Which of the 15 films with (010) faces has an electron affinity of 5.1 eV? A result within 0.1 eV is accepted, and the electron affinity is obtained for each candidate separately from PBEsol calculations in VASP 6.6.1. The table below lists the band gap of the candidates, taken from earlier calculations.

| candidate | crystal structure | film | band gap (eV) |
|---|---|---|---|
| HfWN2O2(010) | Pc | 10.1 Å | 2.1 |
| Ba2LaTaO6(010) | C2/m | 12.1 Å | 2.5 |
| Sc3AlN4(010) | C2/m | 6.2 Å | 1.0 |
| Ga2Se3(010) | Cc | 11.7 Å | 1.3 |
| Si2CSO(010) | Cc | 6.2 Å | 3.6 |
| Bi3SbTe5Se(010) | Cm | 8.6 Å | 0.7 |
| NbGaO4(010) | Cmmm | 10.0 Å | 1.7 |
| CsGaSe3(010) | P2_1/c | 6.4 Å | 2.0 |
| AlGa3As2P2(010) | Cm | 9.8 Å | 0.8 |
| Ga3InAs4(010) | Cm | 8.2 Å | 1.3 |
| Al4GaAsP4(010) | Cm | 5.8 Å | 0.3 |
| In2O3(010) | Pbcn | 11.1 Å | 0.3 |
| LiGaO2(010) | Pna2_1 | 9.6 Å | 2.8 |
| MgZnCd2S4(010) | Cm | 6.0 Å | 2.4 |
| AlGaInAs3(010) | Imm2 | 8.2 Å | 0.9 |

For films with (010) faces, earlier results indicate that the electron affinity is mostly smaller where the band gap is larger. This trend is used in choosing the next candidate.

The first candidate is MgZnCd2S4(010), and its electron affinity is found to be 3.7 eV.

The value lies below the target. A candidate with a smaller band gap is therefore needed, and Ga2Se3(010), with 1.3 eV, is calculated, giving 4.1 eV.

A value below the target calls for a crystal with a smaller band gap. The choice falls on Al4GaAsP4(010) (0.3 eV), which yields 5.2 eV.

This result is within the tolerance of the target, so the search among the crystals is complete.